**Screening crystals of space group P-31m by formation energy**

Which of 14 crystals of space group P-31m has a formation energy of -1.941 eV/atom, to within 0.080 eV/atom? We calculate the formation energy one candidate at a time with PBEsol in Quantum ESPRESSO. The mean nearest-neighbour distance of each candidate is known from previous calculations and is given in the table.

| candidate | mean nearest-neighbour distance (Å) |
|---|---|
| CuAuSn2 | 2.683 |
| GeSb2O6 | 2.052 |
| Zr10Ge7 | 2.723 |
| Nb2PbO6 | 2.048 |
| HgAs2O6 | 1.919 |
| Li2ZrF6 | 2.018 |
| La10Sn6ICl | 3.221 |
| Zr10Sn7 | 2.879 |
| CrIn2O6 | 1.908 |
| MnP2O6 | 1.762 |
| Zr10Al7 | 2.803 |
| ScGaCu2O4 | 1.882 |
| Zr10Pb7 | 2.921 |
| PbSb2O6 | 2.073 |

Earlier work on crystals of space group P-31m shows that their formation energies mostly grow with their mean nearest-neighbour distances, so the mean nearest-neighbour distance of a candidate is a fair guide to its formation energy.

The search begins with CuAuSn2. Its calculated formation energy is -0.137 eV/atom.

The result is above the target. Next is MnP2O6, with a smaller mean nearest-neighbour distance of 1.762 Å, which gives -1.981 eV/atom.

The search ends here, since this crystal is the one sought.